For B2AsN (P-4m2), the biaxial strain in the (110) plane is varied until the calculated maximum zone-centre phonon frequency without LO shift equals 860.02 cm⁻¹ within 1.00 cm⁻¹. All runs use GFN1-xTB in tblite 0.8.0. Only the following settings can be evaluated: -1, -0.5, 0, +0.5 and +1 %.

An initial run is made at −1 % and gives 869.19 cm⁻¹.

The first run used the setting at one end of the available range, and its result was too high. Only settings on one side therefore remain, and the next run uses −0.5 %. It gives 860.37 cm⁻¹. The result is close enough to the target, and the search stops after two runs.